I used mBJ in VASP 6.6.1 to find which of 16 crystals that contain lutetium reaches a band gap of 6.936 eV. The tolerance was 0.300 eV, and each run covered one candidate. The geometries come from an earlier relaxation with PBEsol. That is not the method behind the values here.

Below is the mean atomic mass of each candidate, known before the search.

```
candidate  structure  mean atomic mass (u)
LuGaO3           R3c                    59
La2LuAlO6       C2/m                    58
RbLuTe2       I4/mcm                   129
LuPO4         P6_222                    45
LuAl3O6           R3                    35
LuScO3           R3m                    54
Lu2HgS4       spinel                    97
LuScAl2O6       Imm2                    37
LuYO3           P3m1                    62
LuPO4       I4_1/amd                    45
LuCuPI          P3m1                    99
LuPO4         P2_1/c                    45
LuTlTe2       I4/mcm                   159
LuYO3            R3c                    62
LuYTa2O8          P2                    63
LaLuO3         P-3m1                    72
```

The choice was guided by earlier results for crystals that contain lutetium. In those, a higher mean atomic mass mostly came with a smaller band gap.

The search began with LuYTa2O8. That gives 5.278 eV. The value is too low. Next came LuScAl2O6, with a lower mean atomic mass of 37 u. That gives 5.080 eV. With LuScAl2O6, the rule of thumb failed. Other factors besides mean atomic mass matter here. Since the result falls short of the target, I choose LuAl3O6, with a lower mean atomic mass of 35 u. It yields 7.123 eV. This is the one. The search among the crystals stops here.